This section follows a search for the biaxial strain in the (010) plane that gives NbSb2 (C2/m) a mean nearest-neighbour distance of 2.8564 Å, within 0.0020 Å, the mean nearest-neighbour distance being calculated with MACE-MPA-0 in MACE. It should be kept in mind that the available settings are restricted to -1.6, -0.8, 0, +0.8 and +1.6 %, and no calculation can be performed between or beyond them.

The search opens with a run at 0 %, which gives 2.8642 Å. It is known that stretching a crystal usually moves its atoms apart. With the current value too high, this fixes the side on which the search must continue, and the run with -1.6 % returned 2.8490 Å.

On a linear estimate based on the last two runs the target lies at roughly -0.82 %. Of the settings available, -0.8 % comes closest, and there the result is 2.8567 Å. This meets the target 2.8564 Å within the tolerance, which concludes the search after three runs.